Finding a crystal with a chosen ionisation energy among single layers that contain iodine

Among 12 single layers that contain iodine, we seek one whose ionisation energy equals 6.911 eV within 0.070 eV, evaluating the candidates one after another with HSE06 in VASP 6.6.1. Before these calculations, the structures had been relaxed with PBE+D3(BJ).

The candidates and their band gaps, known from earlier calculations, are listed below.

```
candidate  band gap (eV)
AgI                3.123
CdPbI4             3.168
CdI2               3.442
InAgI4             1.647
Cd2AsI             1.073
SrIF               5.684
PbI2               3.341
MgI2               4.597
SbI3               2.774
BiI3               3.307
CuI                3.305
LaIO               4.818
```

Since earlier results for single layers that contain iodine show a larger band gap mostly accompanying a higher ionisation energy, the search among them relied on this tendency.

1. The first calculation, for LaIO, yields 7.233 eV.
2. The value exceeds the target, so the next candidate has a smaller band gap. This is MgI2, with 4.597 eV, and it gives 7.031 eV.
3. Since the result lies above the target, we turn to a crystal with a smaller band gap, namely CdI2 (3.442 eV), which yields 6.960 eV.

Its value matches the target of 6.911 eV within the tolerance, so this crystal is the one the search was looking for.